We search among 10 films with (11-20) faces for one with an ionisation energy of 7.224 eV within 0.050 eV, computing one candidate at a time with PBE in GPAW.

We take the band gap of each candidate from earlier calculations and collect it in the table below.

```json
[
  {"candidate": "In3SbAsP(11-20)", "crystal structure": "P3m1", "film": "6.6 Å", "band gap (eV)": 0.551},
  {"candidate": "GaBSb2(11-20)", "crystal structure": "R3m", "film": "4.1 Å", "band gap (eV)": 0.907},
  {"candidate": "Cd2TeS(11-20)", "crystal structure": "R3m", "film": "4.4 Å", "band gap (eV)": 2.030},
  {"candidate": "CuAgBr2(11-20)", "crystal structure": "R3m", "film": "8.4 Å", "band gap (eV)": 0.991},
  {"candidate": "Al5B5Sb2As8(11-20)", "crystal structure": "–", "film": "9 Å, Sb at the surface", "band gap (eV)": 0.410},
  {"candidate": "Li4CdP2(11-20)", "crystal structure": "R-3m", "film": "4.4 Å", "band gap (eV)": 1.360},
  {"candidate": "AlIn2SbAs2(11-20)", "crystal structure": "P3m1", "film": "8.7 Å", "band gap (eV)": 0.978},
  {"candidate": "Ga3As2P(11-20)", "crystal structure": "P3m1", "film": "7.9 Å", "band gap (eV)": 1.167},
  {"candidate": "NaHClF(11-20)", "crystal structure": "R3m", "film": "8.1 Å", "band gap (eV)": 4.931},
  {"candidate": "CdZnS2(11-20)", "crystal structure": "R3m", "film": "4.0 Å", "band gap (eV)": 2.373}
]
```

For films with (11-20) faces, earlier results link a larger band gap with a higher ionisation energy in most cases. The next choice relies on this. For Al5B5Sb2As8(11-20), the first candidate, we obtain an ionisation energy of 4.733 eV. To raise the result, we pick NaHClF(11-20), whose band gap is larger at 4.931 eV. The calculation gives 7.234 eV. This crystal matches the target of 7.224 eV, and the search stops after two runs.